At which pressure does the change in volume per atom of CaHfO3 (cubic perovskite) reach -1.77 %, within 0.20 %? We answer this with PET-OMat-S+D3(BJ) calculations in UPET. For this question, the workflow performs runs at 3, 6, 9 and 12 GPa and at no intermediate setting.

At 6 GPa, the first calculation yields -3.20 %. The value lies below the target. A single run gives no direction, so we try 12 GPa next and obtain -5.92 %. A linear estimate from the last two runs puts the target near 2.8 GPa. We run at 3 GPa, the closest available setting, and obtain -1.67 %. This lies within the tolerance of the target, so the search ends here.